## Screening crystals of space group Imm2 for a target formation energy

I looked for a formation energy of -0.92 eV/atom, within 0.07 eV/atom, among 11 crystals of space group Imm2. Each candidate was calculated in turn, using MACE-MPA-0 in MACE. The table lists the mean nearest-neighbour distance of every candidate. These values come from earlier calculations.

```
candidate	mean nearest-neighbour distance (Å)
Hf2Al3C2N3	2.1286
HfTa2NbO8	2.0369
Ti3MoN2	2.0475
Zn5TeSeS3	2.4190
CoRu3	2.6000
HfTaNb2Si8	2.5283
In3As2P	2.6113
Zn2Hg3Te5	2.7532
In4BAsP4	2.4593
Al2CoCu2	2.4776
MgZn4O5	1.9972
```

Among crystals of space group Imm2, a larger mean nearest-neighbour distance mostly goes with a higher formation energy. That guides the choice here.

1. The first run was for In3As2P. It gave a formation energy of -0.25 eV/atom.
2. That is too high, so I picked a crystal with a smaller mean nearest-neighbour distance: Zn5TeSeS3, at 2.4190 Å. It gave -0.69 eV/atom.
3. The value was too high, so the next candidate needed a smaller mean nearest-neighbour distance. Hf2Al3C2N3 has 2.1286 Å. Its result was -0.90 eV/atom.

This one fits, so I stopped here.